**Matching a target band gap within a set of crystals of four elements**

Among 8 crystals of four elements, one with a band gap of 3.01 eV, within 0.06 eV, is to be found. Candidates are calculated one at a time with PBEsol in VASP.

Earlier calculations give the following values of formation energy for the candidates.

```json
[
  {"candidate": "Au2P3TeI2 (Pm)", "formation energy (eV/atom)": 0.010},
  {"candidate": "ZrNb2Mo3C6 (P2/m)", "formation energy (eV/atom)": -0.330},
  {"candidate": "Li2TaVO6 (R-3)", "formation energy (eV/atom)": -2.530},
  {"candidate": "TaNbCrC3 (Imm2)", "formation energy (eV/atom)": -0.349},
  {"candidate": "Li2MnAlO4 (Pmn2_1)", "formation energy (eV/atom)": -2.225},
  {"candidate": "Y6TaNbO14 (C2/m)", "formation energy (eV/atom)": -3.501},
  {"candidate": "ScGa2InSe6 (R3)", "formation energy (eV/atom)": -0.712},
  {"candidate": "NaLi2Rh3O6 (C2/m)", "formation energy (eV/atom)": -1.267}
]
```

Among crystals of four elements, a higher formation energy has mostly gone with a smaller band gap in earlier results. The choice is guided by this.

A first calculation, for ScGa2InSe6, gives 0.53 eV.

Below target, so the next candidate has a lower formation energy: Li2TaVO6 at −2.530 eV/atom, giving 1.41 eV.

Since the last value falls short of the target, a candidate with a lower formation energy is chosen. Y6TaNbO14 (−3.501 eV/atom) gives 3.01 eV.

This crystal is the one sought, and the search ends.